Here we look for a shear strain between [001] and [010] that brings the minimum direct gap of YScIn2N4 (Cm) to 1.134 eV. The tolerance is 0.004 eV. The runs use vdW-DF-cx in VASP. We did not relax the structures with the same method. That step was done with r2SCAN. Pick from 0, +1.5, +3 and +4.5 %. Those are the only settings we can run.

Our first setting is 0 %. It gives 1.222 eV. Since the first setting was at the end of the list and gave a value that is too high, the remaining settings all lie on one side. We take +3 %. The result is 1.171 eV. Draw a straight line through the last two results. It hits the target near +5.2 %. We run at +4.5 %, the closest setting we have, and get 1.133 eV. That is within the tolerance, so the search stops here.